We want to find the biaxial strain in the (0001) plane at which Si5GeN8 (R-3m) has a volume per atom of 8.569 Å³, to within 0.020 Å³, using PBEsol in VASP 6.6.1. The settings open to us are -1.5, -0.75, 0, +0.75 and +1.5 %, and no runs are possible in between.

The first run, at -1.5 %, gives 8.351 Å³. Our current value is too low. Physics points the way here: stretching a crystal usually gives it more volume. Following that, we moved to 0 % and obtained 8.573 Å³. The result is within the tolerance, which completes the search after two runs.